Which of the crystals of space group R3m that contain platinum has the wanted net spin moment per atom

Our goal is a crystal with a net spin moment per atom of 1.069 μB, allowing 0.040 μB either way. There are 11 crystals of space group R3m that contain platinum to choose from, and each calculation, done with PBE in VASP, covers one of them. Earlier calculations give the mean nearest-neighbour distance for each candidate, as listed here.

| candidate | mean nearest-neighbour distance (Å) |
|---|---|
| CoNi2Pt | 2.511 |
| Ni2PdPt | 2.541 |
| Fe2CoPt | 2.511 |
| Fe3Ni3Pt | 2.502 |
| Co2Cu2Pt | 2.558 |
| Fe2Co3Ni2Pt | 2.499 |
| FeNi2Pt | 2.533 |
| FeNiPt2 | 2.570 |
| Fe2CoNi2Pt3 | 2.554 |
| FeCoNiPt | 2.529 |
| MnGaPtOs | 2.639 |

For crystals of space group R3m that contain platinum, earlier results show the mean nearest-neighbour distance and the net spin moment per atom mostly moving in opposite directions, so a larger mean nearest-neighbour distance suggests a smaller net spin moment per atom. That guides our choice.

Our first calculation is for Fe2Co3Ni2Pt, and it gives a net spin moment per atom of 1.491 μB.

Since the result exceeds the target, the next candidate has a larger mean nearest-neighbour distance. This is FeNi2Pt (2.533 Å), which gives 1.066 μB.

This crystal meets the target, and we have found it after two runs.